For ZnSe (zinc blende), the biaxial strain in the (001) plane was sought at which the minimum direct gap equalled 1.139 eV to within 0.004 eV. All runs used PBE in SIESTA. No runs could be made outside the settings -1, -0.5, 0, +0.5 and +1 %.

The starting point was 0 %. The result was 1.223 eV.

Too high. A further run at +1 % was made to establish the direction and returned 1.137 eV.

The result met the target of 1.139 eV within the tolerance, so no further runs were made.

The runs, interpolated, gave about +0.977 % as the setting for exactly 1.139 eV.